The question is which of these 11 films that contain tin has an ionisation energy of 5.7 eV, within 0.1 eV. The ionisation energy is calculated with PBE in Quantum ESPRESSO, one candidate at a time. The table lists the band gap for each candidate, as obtained in earlier calculations.

| candidate | crystal structure | film | band gap (eV) |
|---|---|---|---|
| ScAuSn(110) | half-Heusler | 4.6 Å | 0.38 |
| HfSnO4(001) | P2/c | 7.9 Å | 2.10 |
| SnF2(001) | P4_12_12 | 10.6 Å | 3.26 |
| Cs2SnI6(111) | Fm-3m | 13.9 Å | 0.48 |
| SiSn2C(11-20) | P3m1 | 3.9 Å | 0.41 |
| GeSnSe2(110) | Cmc2_1 | 4.2 Å | 1.22 |
| SrSnO3(100) | Pnma | 5.8 Å | 1.73 |
| PtSnSe(001) | P2_13 | 9.5 Å | 0.43 |
| SnC(110) | zinc blende | 5.4 Å, H-capped | 2.36 |
| SnPb2SeS2(11-20) | P3m1 | 4.3 Å | 1.43 |
| Si2GeSnC2(010) | Cm | 7.0 Å | 0.26 |

For films that contain tin, earlier results link a larger band gap to a higher ionisation energy in most cases. This is used to pick the next candidate.

I started with SiSn2C(11-20) and got an ionisation energy of 4.5 eV. The last result lies below the target. Going to a larger band gap, the choice is SnC(110) with 2.36 eV, giving 4.7 eV. Too low. The next candidate is SnF2(001), whose band gap is larger at 3.26 eV, and it gives 5.6 eV. With this result inside the tolerance, the search is complete after three runs.